The aim of this part of the work was to locate the biaxial strain in its plane for which the film height of Ta4MoS10 (single layer) equals 3.11 Å within a tolerance of 0.01 Å. The calculations were carried out with CHGNet 0.3.0 in the chgnet package. Since runs are possible only at 0, +0.8, +1.6 and +3.2 %, the answer is restricted to these values.

The search started from +3.2 %, which gives a value of 3.06 Å.

The opening run used an extreme setting and fell short of the target. This left settings on only one side to test, so +1.6 % was tried next and yielded 3.11 Å. The result is thus within the tolerance, and the search concluded after two runs in total.